Searching among crystals that contain sulfur for a chosen band gap

Here we search among 12 crystals that contain sulfur for a crystal with a band gap of 1.2 eV, give or take 0.1 eV. Each candidate is calculated separately with PBE+D3 in Quantum ESPRESSO. The geometry of each crystal was taken from a previous relaxation, which used PBE+D3(BJ) as its method. For each candidate the mean atomic mass is known in advance, as the following table shows.

```
candidate    structure  mean atomic mass (u)
InSbTe2S           R3m                104.77
InAuSeS           P3m1                105.71
SiS2              Ibam                 30.74
Al4Se3S           P3m1                 47.11
GaBiCS             R3m                 80.69
InS               C2/m                 73.44
SiS2            P2_1/c                 30.74
Te2S                C2                 95.75
Ga2In2SeS3        P3m1                 68.03
In2TeSeS           R3m                 93.65
InS           P6_3/mmc                 73.44
Bi2Sb2Te3S3        R3m                114.05
```

Earlier work on crystals that contain sulfur shows a trend that helps here, since a higher mean atomic mass tends to come with a smaller band gap. Following this trend, we can pick the next candidate more sensibly.

A first calculation for InSbTe2S gives 0.0 eV. That falls short of the target, so we move to a lower mean atomic mass and calculate InS (C2/m) (73.44 u). The result is 0.8 eV. To bring the value up toward the target, we pick a crystal with a lower mean atomic mass, namely Ga2In2SeS3 with 68.03 u. It yields 0.8 eV. The result is too low. Following our rule, we turn to Al4Se3S, which has a lower mean atomic mass of 47.11 u, and obtain 1.2 eV. So this is the crystal we were looking for, with a result close enough to 1.2 eV. The search took four runs.